### Finding a wanted mean nearest-neighbour distance among crystals of space group R-3m

Among 10 crystals of space group R-3m, we look for a mean nearest-neighbour distance of 2.2834 Å, with a tolerance of 0.0200 Å. The mean nearest-neighbour distance is calculated with LDA in SIESTA, one crystal after another. We already know the mean atomic mass of all candidates. It is listed here.

| candidate | mean atomic mass (u) |
|---|---|
| LiAlO2 | 16.48 |
| Y3InN4 | 54.70 |
| TiNbC2 | 41.20 |
| TlBiTe2 | 167.14 |
| Ge5Se3S2 | 66.42 |
| NaTaN2 | 57.99 |
| KCd4P3 | 72.71 |
| TaW | 182.39 |
| CoNi4Si10 | 38.30 |
| NiW | 121.27 |

In earlier results for crystals of space group R-3m, a higher mean atomic mass usually came with a larger mean nearest-neighbour distance. The search makes use of this. We start with Ge5Se3S2, which gives 2.7328 Å. We need a lower value, so we choose LiAlO2 with its lower mean atomic mass of 16.48 u. It gives 1.9403 Å. A straight line through the last two points reaches the target at a mean atomic mass near 38.10 u. The best match left is CoNi4Si10, with a mean atomic mass of 38.30 u, which gives 2.2929 Å. This crystal is the one we were looking for.